Problem: which of the 8 crystals that contain copper has a longitudinal speed of sound of 3.86 km/s, to within 0.05 km/s? The longitudinal speed of sound is calculated with LDA in CP2K, one candidate at a time.

For every candidate the mean atomic mass is known in advance:

```
candidate      structure  mean atomic mass (u)
LaNi2Cu3            Cmmm                  74.5
CuInS2             I-42d                  60.6
Cu2HgSiTe4          Aem2                 108.3
CuSe         zinc blende                  71.3
AlGaCuAgTe4          I-4                  97.3
CuTe           rock salt                  95.6
CuO             wurtzite                  39.8
GaCuTeS               Cc                  73.2
```

Among crystals that contain copper, a higher mean atomic mass has mostly gone with a lower longitudinal speed of sound in earlier results, and we use this to choose. Starting with LaNi2Cu3, the calculated longitudinal speed of sound is 5.02 km/s. The result is too high, so a crystal with a higher mean atomic mass comes next: Cu2HgSiTe4, with a mean atomic mass of 108.3 u. It gives 3.70 km/s. The linear estimate for the mean atomic mass is about 104.2 u. The nearest candidate left is AlGaCuAgTe4 (97.3 u), giving 3.86 km/s. The target of 3.86 km/s is met by AlGaCuAgTe4 (3.86 km/s), after three runs.